Using r2SCAN in the unnamed plane-wave code, we searched for the strain along [1-100] under uniaxial stress at which the volume per atom of In5Au6Bi (R32) came to 23.101 Å³, within 0.009 Å³. We were able to run the calculations at 0, +1.5, +3 and +4.5 % and at no other settings.

At 0 %, the first calculation gave 22.913 Å³.

At this point the value was too low. From physics, stretching a crystal usually gives it more volume. Following this, +1.5 % was run next and gave 22.962 Å³.

From a straight line through the two most recent runs, the target lay at about +5.8 %. The next run was made at +4.5 %, the nearest available setting, and gave 23.101 Å³.

The result was within the tolerance, and the search ended here after three runs.